Suppose we want a crystal with a bulk modulus of 216.36 GPa, give or take 9.00 GPa, among 12 crystals of three elements. We calculate the bulk modulus of the candidates one by one with PET-OMat-S, using UPET.

Before starting, it helps to look at the volume per atom of the candidates, which earlier calculations have already provided.

| candidate | structure | volume per atom (Å³) |
|---|---|---|
| GaIn3Sb4 | Cm | 34.9 |
| TaMo3N4 | P-3m1 | 10.3 |
| Mn3SeS2 | I-4m2 | 23.7 |
| Co3Ag3Sn2 | Pmm2 | 16.3 |
| Cd5PbS6 | C2/m | 21.9 |
| TaRuO4 | Cmmm | 11.5 |
| Zn6TeS5 | P3m1 | 21.6 |
| Fe3NiB4 | Pm | 7.9 |
| CaMg2P2 | P-3m1 | 21.8 |
| Hg5TeS4 | I-4m2 | 28.8 |
| HfFePd6 | P4/mmm | 15.4 |
| Fe2Co2Au3 | I4mm | 14.4 |

A useful guide here comes from earlier results for crystals of three elements. In these, a larger volume per atom is mostly found together with a lower bulk modulus, and we chose candidates accordingly.

We start with Fe2Co2Au3. Its bulk modulus is 148.78 GPa. The result is below the target. Following the rule of thumb, we turn to a smaller volume per atom and try TaMo3N4 (10.3 Å³), which gives 349.27 GPa. From a linear estimate based on the last two results, a volume per atom of about 13.0 Å³ should reach the target. The best match left is TaRuO4, at 11.5 Å³, which gives 214.73 GPa. This crystal is therefore the one we set out to find, with 216.36 GPa as the target, and no further candidates needed checking.